## Finding a crystal with a chosen formation energy among crystals of space group P4/mmm

The question is which of 15 crystals of space group P4/mmm has a formation energy of −0.502 eV/atom, within 0.100 eV/atom. The formation energy is calculated with PBEsol in SIESTA 5.4.2, one candidate at a time.

The mean nearest-neighbour distance of every candidate is available from previous calculations, listed below.

| candidate | mean nearest-neighbour distance (Å) |
|---|---|
| ZnCo2Ni | 2.451 |
| InCuPd2 | 2.743 |
| Al2Ni3Cu | 2.446 |
| LiCu4Bi2P | 2.479 |
| PdPtW6 | 2.788 |
| Ba2CdHgO4 | 2.229 |
| ZrTaCN | 2.244 |
| Ca2TaBiO6 | 2.212 |
| Hg3PbTe3Se | 2.990 |
| Sn2SeS | 2.950 |
| GaInTe2 | 3.022 |
| NaBi | 3.401 |
| Sr3Ti2NbO9 | 2.112 |
| AlCuAg2 | 2.745 |
| HgGeTeS | 2.842 |

What helps in picking candidates is that, for crystals of space group P4/mmm, earlier results mostly pair a larger mean nearest-neighbour distance with a higher formation energy. Starting with PdPtW6, the result is 0.073 eV/atom. To bring the value down, the next candidate needs a smaller mean nearest-neighbour distance. That is LiCu4Bi2P, with 2.479 Å, which gives 0.121 eV/atom. That goes against the rule of thumb: LiCu4Bi2P is further from the target, so the mean nearest-neighbour distance alone doesn't decide it. We are above the target, so I chose ZrTaCN, which has a smaller mean nearest-neighbour distance (2.244 Å). The calculation gives −1.378 eV/atom. Fitting a straight line to the last two results gives a mean nearest-neighbour distance of about 2.381 Å. The remaining candidate closest to that is Al2Ni3Cu (2.446 Å), and it comes out at −0.474 eV/atom. So this crystal is the one, found after four runs.